**Screening point defects in crystals that contain zirconium for a target gap between filled and empty levels**

The target was a gap between filled and empty levels of 4.18 eV, within 0.20 eV, and the candidates were 13 point defects in crystals that contain zirconium. I calculated them one at a time with PBEsol in the unnamed plane-wave code. Values of distance to the site's neighbours for all candidates were available from earlier calculations, as follows:

| candidate | crystal structure | defect | mean distance to neighbours (Å) |
|---|---|---|---|
| ZrHfSiGeO8 | I-4 | Ta-doped, cell of 48 atoms | 2.1610 |
| BaZrO3 | P6_3/mmc | N-doped, cell of 30 atoms | 2.2185 |
| Zr2HfGeO8 | Pm | Nb-doped, cell of 24 atoms | 1.9767 |
| ZrTi3O8 | Pm | Ta-doped, cell of 24 atoms | 1.9275 |
| ZrSiO4 | I4_1/a | As-doped, cell of 24 atoms | 2.2430 |
| BaSrZr2O6 | I-42m | Ta-doped, cell of 40 atoms | 2.0120 |
| Zr2AuIrSn2 | R3m | Ru-doped, cell of 24 atoms | 2.7048 |
| ZrZnN2 | P3m1 | Si-doped, cell of 36 atoms | 2.5014 |
| ZrSnSe4 | – | Ga-doped, sheet, cell of 36 atoms | 2.6942 |
| ZrHf3O8 | P-4m2 | 8.33% Si | 1.6926 |
| ZrVF6 | Fm-3m | W-doped, cell of 32 atoms | 2.0394 |
| Zr3HfO8 | I-42m | Ti-doped, cell of 24 atoms | 1.8754 |
| ZrHfGe2O8 | I-4 | Si-doped, cell of 24 atoms | 1.6725 |

Earlier results for point defects in crystals that contain zirconium showed that those with a larger distance to the site's neighbours mostly had a smaller gap between filled and empty levels, so I used that to guide the choice.

First I calculated W-doped ZrVF6. Its gap between filled and empty levels was 0.00 eV. The result was below the target, so the next candidate needed a smaller distance to the site's neighbours. I chose ZrHf3O8 with 8.33% Si (1.6926 Å), which gave 4.19 eV. With this crystal inside the tolerance, the search was complete after two runs.